Selecting from point defects in crystals that contain nitrogen by substitution energy

One at a time, 12 point defects in crystals that contain nitrogen are calculated with PBE in VASP until one has a substitution energy of 1.334 eV, within 0.200 eV. Known values of change in volume per atom from earlier calculations:

```
candidate   crystal structure                                                               defect  change in volume (%)
Al3Ga2InN6                 Cm                                           Mg-doped, cell of 24 atoms                   1.0
Al3GaIn2N6                 Cm                                           Ge-doped, cell of 36 atoms                   1.1
V2SiS2N2                P-6m2  C-doped, −2.4% biaxial strain in the (0001) plane, cell of 28 atoms                   2.3
Y3Sc2AlN6                P3m1                                           Ti-doped, cell of 36 atoms                  −1.4
Al2GaInN4                 I-4                                           Zn-doped, cell of 32 atoms                   1.0
Hf4CN3                  Pm-3m                                            S-doped, cell of 32 atoms                   2.9
SiGe3N4O2                  P1                                            C-doped, cell of 30 atoms                   1.2
ScZr3N4                 Pm-3m                                            O-doped, cell of 32 atoms                   0.1
YAlInN3                  P3m1                                            O-doped, cell of 24 atoms                   0.0
TaNbN                    P31m                                            O-doped, cell of 27 atoms                   0.2
Hf5C2N3                  R-3m                                            B-doped, cell of 30 atoms                   1.2
Zn3Si2GeN6               P31m                                           Al-doped, cell of 36 atoms                   0.2
```

For point defects in crystals that contain nitrogen, earlier results link a larger change in volume per atom to a higher substitution energy in most cases, which guides the choice of candidate. First comes O-doped ScZr3N4, which gives −1.683 eV. Too low. Moving to a larger change in volume per atom, the next candidate is C-doped SiGe3N4O2 (1.2 %), which yields 2.819 eV. The value is too high, so O-doped TaNbN is tried next for its smaller change in volume per atom of 0.2 %. It gives −0.446 eV. The value is too low, so Ge-doped Al3GaIn2N6 is tried next for its larger change in volume per atom of 1.1 %. It gives 3.513 eV. This is above the target. A candidate with a smaller change in volume per atom should help, and Mg-doped Al3Ga2InN6 has one, at 1.0 %. Its result is 1.149 eV. After five runs, Mg-doped Al3Ga2InN6 reaches the target with 1.149 eV.